I searched for the pressure at which the calculated mean nearest-neighbour distance of InAs (zinc blende) equals 2.625 Å within 0.003 Å. All runs used GFN1-xTB in tblite 0.8.0. I could run the calculations only at the following settings: 0, 1, 2, 3 and 4 GPa.

A first run at 3 GPa resulted in 2.591 Å. It is known that pressure usually brings the atoms closer together. Because the current value was too low, this pointed to 2 GPa as the next setting, and the run there gave 2.604 Å. A linear estimate from the last two results puts the target near 0.4 GPa. I used the closest available setting, 0 GPa, which gave 2.635 Å. The last two runs, joined by a straight line, point to about 0.6 GPa. I therefore calculated at 1 GPa and obtained 2.619 Å. This search found no suitable setting. For the neighbouring settings 0 GPa and 1 GPa, the results lie on either side of 2.625 Å, each outside the tolerance. I take 1 GPa, at 2.619 Å, as the closest, and linear interpolation suggests about 0.6 GPa.